### Which of the crystals of space group R-3m has the wanted maximum zone-centre phonon frequency without LO shift

Goal: find among 13 crystals of space group R-3m one with a maximum zone-centre phonon frequency without LO shift of 128 cm⁻¹ within 20 cm⁻¹. Candidates are calculated one after another using r2SCAN+rVV10 in the unnamed plane-wave code.

Earlier calculations give the mean nearest-neighbour distance for every candidate. These values are listed here.

| candidate | mean nearest-neighbour distance (Å) |
|---|---|
| AgAu3O2 | 2.0557 |
| BaPbO2 | 2.2965 |
| SnSb2Te4 | 3.0548 |
| C | 1.4176 |
| Bi2Te2S | 3.0162 |
| PbAs2Te2S2 | 2.8001 |
| GaS | 2.3306 |
| PbAs2Te2Se2 | 2.8541 |
| Ge2SeS | 2.7227 |
| Pb2SeS | 3.0018 |
| CdPbTe2 | 3.0903 |
| Ba4CdHgSn2 | 3.6210 |
| Sc2SnTe4 | 2.9514 |

Earlier results for crystals of space group R-3m show a trend. Those with a larger mean nearest-neighbour distance mostly have a lower maximum zone-centre phonon frequency without LO shift. This guides the choice of the next candidate. PbAs2Te2S2 is calculated first. It gives 255 cm⁻¹. The value is too high, so the search moves to a larger mean nearest-neighbour distance. Pb2SeS has 3.0018 Å, and its result is 194 cm⁻¹. Linear estimate from the last two results: mean nearest-neighbour distance of about 3.2200 Å. Nearest remaining candidate: CdPbTe2, 3.0903 Å. Result: 117 cm⁻¹. This is the crystal that was looked for. The search ends here.